The aim is to find the biaxial strain in the (001) plane at which Fe8Co5Pd3 (Cmm2) has a net spin moment per atom of 1.948 μB, within 0.005 μB. Each run is a PBE calculation in VASP. No settings other than -3, -1.5, 0, +1.5 and +3 % can be run.

At 0 %, the result is 2.005 μB. This is above the target. One run does not show which way to go, so a second run is made at -1.5 %. It gives 1.980 μB. A straight line through the last two runs reaches the target at about -3.4 %. The nearest available setting is -3 %, which gives 1.947 μB. This is within the tolerance, and the search ends after three runs.